The share of Ge replaced by C at which the volume per atom of SiGe (zinc blende) equals 11.518 Å³, to within 0.500 Å³, is found by calculations in GPAW 26.7.0 with rSCAN. Runs can be carried out at 0, 25, 50, 75 and 100 % and at no other setting.

Starting at 100 % gives 10.332 Å³. The first run lies at a limit of the range, and its result is too low. Only one direction is left. The run at 75 % gives 12.676 Å³. The search ends without a match. The neighbouring settings 75 % and 100 % give results on either side of 11.518 Å³, and both lie outside the tolerance. The nearer of the two is 75 % (12.676 Å³). Linear interpolation places the target at about 87 %.